# Selecting from crystals that contain antimony by their basal-plane lattice thermal conductivities at 300 K

This section searches 9 crystals that contain antimony for a crystal with a basal-plane lattice thermal conductivity at 300 K of 12 W/(m K), to within 1 W/(m K). Each candidate in turn is calculated in UPET 0.3.1 with PET-OMAD-S+D3(BJ).

The following table gives the mean atomic mass, known already, for all candidates.

| candidate | mean atomic mass (u) |
|---|---|
| Al2GaSb2As (I-4m2) | 73.7 |
| InAlSb2 (P-4m2) | 96.3 |
| Al2SbP (P-4m2) | 51.7 |
| Zn2SiGeSb4 (I-4) | 89.8 |
| GaAlSb2 (P-4m2) | 85.1 |
| AlGaIn2Sb4 (R3m) | 101.7 |
| B2SbAs (P-4m2) | 54.6 |
| CaMg2Sb2 (P-3m1) | 66.4 |
| Ga2SbP (P-4m2) | 73.0 |

For crystals that contain antimony, earlier results link a higher mean atomic mass to a lower basal-plane lattice thermal conductivity at 300 K in most cases. The choice of the next candidate follows this rule. A first calculation, for Zn2SiGeSb4, yields a basal-plane lattice thermal conductivity at 300 K of 14 W/(m K). This is too high, so a crystal with a higher mean atomic mass comes next: InAlSb2, with 96.3 u. It gives 12 W/(m K). Here the target of 12 W/(m K) is met, and the crystal in question has been found after two runs.